For Sc2AlInO6 (R3), the biaxial strain in the (0001) plane is sought at which the strain normal to the plane equals -1.2 % to within 0.2 %. The strain normal to the plane is calculated with r2SCAN using VASP. The accessible settings are limited to -2, -1, +1 and +2 %, and the answer is therefore confined to these values.

At +1 %, the result was -0.9 %.

Since the value so far is too high and a crystal that is stretched in a plane usually gets thinner across it, the search continued with +2 %. This run gave -1.7 %.

No available setting gives a result within the tolerance. The two settings on either side of the target of -1.2 % are +1 % and +2 %, and the closer of them is +1 %, which gave -0.9 %. Linear interpolation between their results indicates a setting of about +1.4 %.